The task is to find the strain along [010] under uniaxial stress at which Ti3NbSi2Ge2 (Pmmm) has a volume per atom of 15.80 Å³, within 0.01 Å³, using PET-OMat-S in UPET. Calculations are available only at the following settings: 0, +0.75, +1.5 and +2.25 %.

At +2.25 %, the first run yields 16.00 Å³.

The result is too high, and because stretching a crystal usually gives it more volume, the next setting is +0.75 %. It yields 15.87 Å³.

A straight line through the last two runs reaches the target at about -0.06 %. The nearest available setting, 0 %, gives 15.80 Å³.

With this value inside the tolerance, the search is complete after three runs.

The following table gives every run in order of execution.

| strain (%) | volume per atom (Å³) |
|---|---|
| 2.25 | 16.00 |
| 0.75 | 15.87 |
| 0 | 15.80 |